Finding a crystal with a chosen band gap among crystals that contain arsenic

We search 10 crystals that contain arsenic for a band gap of 2.39 eV, within 0.10 eV. Each candidate needs its own calculation. These use HSE06+D3(BJ) in VASP. The atomic positions and cells had already been relaxed with r2SCAN+D3(BJ). The mean atomic mass is already known for each candidate. The table lists it.

```
candidate      structure  mean atomic mass (u)
Sb2AsTe2            C2/m                 114.7
As2S3             P2_1/c                  49.2
AsS                 C2/c                  53.5
GaBAsN              Amm2                  42.4
Sb4As2Te3Se           Cm                 109.9
AsS            NiAs type                  53.5
AsS          zinc blende                  53.5
Sb2AsTeSe           C2/m                 105.0
As4S3               R-3m                  56.6
AsTeI               P3m1                 109.8
```

Among crystals that contain arsenic, a higher mean atomic mass mostly goes with a smaller band gap. This is known from earlier results. It guides the choice of candidates.

The first calculation is for Sb2AsTe2. It gives 0.00 eV.

This is too low. So we pick a crystal with a lower mean atomic mass: AsS (C2/c), with 53.5 u. It gives 2.38 eV.

The result is close enough to the target. This crystal is the answer.